This workflow searches 14 films that contain tin for one whose ionisation energy equals 4.891 eV to within 0.200 eV, calculating candidates one after another with HSE06@PBE in GPAW. Structural relaxation was carried out earlier with PBE, and the relaxed structures served as input for these calculations.

Earlier calculations already provide the band gap for every candidate, and these values are collected in the following table.

| candidate | crystal structure | film | band gap (eV) |
|---|---|---|---|
| SnPbTeS(11-20) | R3m | 8.8 Å | 1.42 |
| SnS2(110) | I-42d | 15.2 Å | 2.49 |
| SnF2(001) | P4_12_12 | 6.3 Å | 3.83 |
| HfSnO4(100) | P-42_1m | 9.7 Å | 4.00 |
| GeSnO4(110) | I4_1md | 7.0 Å | 3.12 |
| MgSnO3(0001) | R-3 | 19.0 Å | 4.33 |
| Na4SnS4(001) | P-42_1c | 7.0 Å | 3.03 |
| SnC(110) | zinc blende | 9.0 Å, H-capped | 2.48 |
| SnSiO4(110) | I4_1/amd | 11.6 Å | 3.39 |
| SnO2(0001) | P3_221 | 6.4 Å | 2.86 |
| SnSeS(110) | Imma | 8.1 Å | 1.42 |
| MgSnAs2(110) | I-42d | 8.7 Å | 1.45 |
| CdMoSnO6(11-20) | P312 | 10.7 Å | 3.77 |
| SnPbTe2(110) | P4/mmm | 16.2 Å | 0.69 |

For films that contain tin, a larger band gap has mostly been found together with a higher ionisation energy in earlier results. The search uses this to decide which candidate to calculate next.

The first candidate is MgSnO3(0001), whose ionisation energy comes out as 7.445 eV.

Since the result lies above the target, a crystal with a smaller band gap is taken next: SnO2(0001), at 2.86 eV, which gives 9.334 eV.

The result for SnO2(0001) moved away from the target, against the rule of thumb, which shows that band gap is not all that matters. The search continues. Since the result lies above the target, a crystal with a smaller band gap is taken next: SnPbTe2(110), at 0.69 eV, which gives 4.334 eV.

This is too low, so the next candidate should have a larger band gap. The choice is SnPbTeS(11-20), whose band gap is 1.42 eV, and it gives 4.860 eV.

This crystal satisfies the target within the tolerance, which ends the search after four runs.